This search looked among 11 films with (010) faces that contain molybdenum for one with a surface energy of 2.385 J/m², within 0.060 J/m². Candidates were calculated one after another using PBE in VASP.

For each candidate, the mean nearest-neighbour distance from earlier calculations is given here.

```
candidate     crystal structure    film  mean nearest-neighbour distance (Å)
AgMo4(010)                 Fmmm   8.8 Å                               2.6316
WMoSi4(010)              P2_1/m   4.6 Å                               2.5396
W5Mo(010)                  Cmmm   6.8 Å                               2.6984
W2Mo(010)                  Fmmm  11.3 Å                               2.6930
Ta2WMo2(010)                 Cm   6.8 Å                               2.7052
AlMo3(010)                 Immm   6.6 Å                               2.6467
TaWMo(010)                 Cmmm  13.5 Å                               2.7235
WMo2(010)                  Fmmm  11.2 Å                               2.6813
MoAs(010)                  Pnma  10.1 Å                               2.4976
IrMoO5(010)                Amm2   7.9 Å                               1.8772
TiMo4(010)                 Fmmm   4.5 Å                               2.5633
```

For films with (010) faces that contain molybdenum, earlier results indicated that the surface energy is mostly higher where the mean nearest-neighbour distance is larger. This was used to pick candidates. WMoSi4(010) was taken as the first candidate. Its surface energy was 2.178 J/m². Being too low, this pointed to a crystal with a larger mean nearest-neighbour distance. The choice was AgMo4(010), with 2.6316 Å, and it gave 2.136 J/m². Contrary to the rule of thumb, AgMo4(010) took the value further from the target. The mean nearest-neighbour distance alone did not decide the outcome, and the search went on. Being too low, this pointed to a crystal with a larger mean nearest-neighbour distance. The choice was Ta2WMo2(010), with 2.7052 Å, and it gave 2.879 J/m². A linear estimate from the last two results placed the target near a mean nearest-neighbour distance of 2.6563 Å. The closest remaining candidate was AlMo3(010), at 2.6467 Å, which gave 2.424 J/m². This crystal met the target of 2.385 J/m² and was therefore the one sought.